# Which biaxial strain in the (100) plane gives the wanted density for SnO2 (rutile)

Target: a density of 7.02 g/cm³ for SnO2 (rutile), within 0.01 g/cm³. The setting to vary is the biaxial strain in the (100) plane. All runs use rigid-ion Morse in LAMMPS. Settings are fixed in advance. They are -2.25, -1.5, -0.75 and 0 %, and runs are possible at these only.

The search starts at −1.5 %. The result is 7.07 g/cm³. So far the result is too high. Since stretching a crystal usually lowers its density, the search moves to 0 %. That run gives 6.97 g/cm³.

A linear estimate from the last two runs points to about −0.75 %. The closest setting that can be used is −0.75 %. The result there is 7.02 g/cm³. This is within the tolerance. The search ends.